**Finding the pressure that gives AlGaSe5 (I-4) a target lattice parameter a**

We look for the pressure at which AlGaSe5 (I-4) has a lattice parameter a of 7.29 Å, within 0.01 Å, using r2SCAN calculations in the unnamed plane-wave code. Calculations are available only at the following settings: 0, 0.5, 1, 1.5 and 2 GPa.

The search begins at 0 GPa, with a result of 7.42 Å. The value so far is too high. Since pressure usually shortens the lattice parameters, the next run moves to 0.5 GPa, which gives 7.35 Å. Drawing a straight line through the last two results puts the target near 0.93 GPa. At the nearest setting, 1 GPa, the result is 7.29 Å. This lies within the tolerance of the target, so the search ends after three runs.

For reference, the runs are repeated below in the sequence in which they were performed.

| pressure (GPa) | a (Å) |
|---|---|
| 0 | 7.42 |
| 0.5 | 7.35 |
| 1 | 7.29 |